Picking a crystal from the crystals of space group P4/mmm by its density

Goal: among 11 crystals of space group P4/mmm, one with a density of 6.97 g/cm³, within 0.20 g/cm³. I run PET-OMAD-S in UPET on the candidates one after the other. Known beforehand for all candidates: the mean atomic mass, as follows.

| candidate | mean atomic mass (u) |
|---|---|
| Mg4SiGe | 33.0 |
| Y2PS | 60.2 |
| NbAlPb2O6 | 63.0 |
| BaZrAl2O6 | 37.9 |
| AlCu | 45.3 |
| BaCaHf2O6 | 63.0 |
| Mg2CdAsCl3 | 48.9 |
| CaLi2HfSn4 | 88.4 |
| Zn3SnTe4 | 103.2 |
| LiMgPt6 | 150.2 |
| BaCaZr2O6 | 45.6 |

Earlier results for crystals of space group P4/mmm show that those with a higher mean atomic mass mostly have a higher density. I use this to choose the next candidate. The first candidate is CaLi2HfSn4, and its density comes out as 6.76 g/cm³. That falls short, so I went to a higher mean atomic mass with Zn3SnTe4 (103.2 u): 6.91 g/cm³. Good enough: this crystal meets the target, and it took two runs.